**Finding a crystal with a given band gap among crystals that contain sulfur**

Aim: among 12 crystals that contain sulfur, find one with a band gap of 1.621 eV, within 0.030 eV. Candidates are calculated one by one with G0W0@PBE in ABINIT. The structures used here were first relaxed with rev-vdW-DF2. Known in advance for all candidates: the mean atomic mass.

```
candidate         mean atomic mass (u)
PtSO (P3m1)                      81.05
HfSnSe2S2 (P3m1)                 86.54
SnSeS (P-3m1)                    76.58
HfSeS (P-3m1)                    96.51
SnSeS (P3m1)                     76.58
GeSnS4 (P-3m1)                   53.26
ZrSeS (P3m1)                     67.42
ZrPtS4 (P2/m)                    69.09
WMoTe2S2 (P3m1)                  99.85
MoS2 (P6_3/mmc)                  53.36
ZrSO (P3m1)                      46.43
ZrS2 (CdI2 type)                 51.78
```

Among crystals that contain sulfur, those with a higher mean atomic mass have mostly had a smaller band gap in earlier results. The choice follows this trend. For WMoTe2S2, calculated first, the result is 0.717 eV. Being below the target, this result points to a crystal with a lower mean atomic mass. ZrPtS4, whose mean atomic mass is 69.09 u, gives 1.409 eV. Straight-line estimate: mean atomic mass 59.67 u. Next: MoS2, at 53.36 u. Result 1.239 eV. The value for MoS2 went the wrong way. The mean atomic mass is evidently not the only factor. A lower mean atomic mass should raise the result. Candidate ZrSO (46.43 u) gives 3.013 eV. Linear estimate from the last two results: mean atomic mass about 51.87 u. Closest remaining candidate ZrS2 (51.78 u) gives 1.613 eV. The target was 1.621 eV, and this crystal meets it. Search stopped after five runs.